Progress on screening crystals that contain indium by band gap

The task is to pick out, from 11 crystals that contain indium, one with a band gap of 1.574 eV within 0.070 eV. The candidates are calculated singly with G0W0@PBE in VASP 6.6.1. For the geometry, we relied on structures relaxed earlier with PBEsol. Here is the mean atomic mass of each candidate, which we already know:

```
candidate     structure  mean atomic mass (u)
VInO4              Cmcm                  38.3
NaInS2             R-3m                  50.5
Al5InAs6           Pmm2                  58.3
AlInAs2             R3m                  72.9
ScAl2InN4          P4mm                  33.7
Al2InAs3           P3m1                  65.6
Al3InAs2P2        P-4m2                  50.9
Al2Ga3InP6        P-4m2                  47.0
AlGaIn2SbAs3       Pmm2                  84.1
Sc2AlInN4          Pmm2                  36.0
AlGaInN3           P2_1                  42.3
```

Earlier results for crystals that contain indium show that those with a higher mean atomic mass mostly have a smaller band gap. We use this to guide the choice.

We began with AlGaIn2SbAs3, whose band gap comes out at 0.740 eV. Since we fell short, the next candidate is AlInAs2, whose mean atomic mass is lower at 72.9 u. It comes out at 1.303 eV. The straight line through the last two results reaches the target at a mean atomic mass of about 67.5 u, so Al2InAs3, with 65.6 u, is next. It comes out at 1.568 eV. So this is the crystal we were looking for, and the search ends after three runs.